We look for the pressure that gives ScBiO3 (P4mm) a change in volume per atom of -8.2 %, within 0.4 %, using LDA calculations in CP2K 2026.2. The settings that can be run are 4, 8, 12 and 16 GPa, and nothing in between.

The first run, at 4 GPa, gives -4.8 %.

Since the starting setting was an extreme one and its result came out too high, the search can only move in one direction. Trying 8 GPa gives -8.1 %. This result lies within the tolerance, and the search ends here.